Finding which of the 11 crystals of space group C2/m that contain tin has a minimum optical phonon frequency of 60 cm⁻¹, within 3 cm⁻¹, meant calculating the candidates one after the other, which I did with PBEsol in the unnamed plane-wave code.

Each candidate's bulk modulus was already available from earlier calculations, and the table below lists them.

| candidate | bulk modulus (GPa) |
|---|---|
| Si4Sn | 79 |
| HgSn5Se6 | 57 |
| NiCuPd2Sn4 | 116 |
| Sn5PbTe6 | 47 |
| Si3Ge2SnN8 | 255 |
| GeSn3O8 | 197 |
| Sr4TiSnO8 | 128 |
| SnPb3Te4 | 45 |
| CdSn5Se6 | 56 |
| Co2NiCuSn4 | 125 |
| CdSn5S6 | 59 |

In earlier results for crystals of space group C2/m that contain tin, the ones with a higher bulk modulus mostly have a higher minimum optical phonon frequency too, so I picked candidates with that in mind.

1. My first choice was SnPb3Te4, and its minimum optical phonon frequency turned out to be 38 cm⁻¹.
2. That is too low, so next I took a crystal with a higher bulk modulus: Si4Sn, whose bulk modulus is 79 GPa. It gave 60 cm⁻¹.

That matches 60 cm⁻¹, so this crystal is the one the search was after.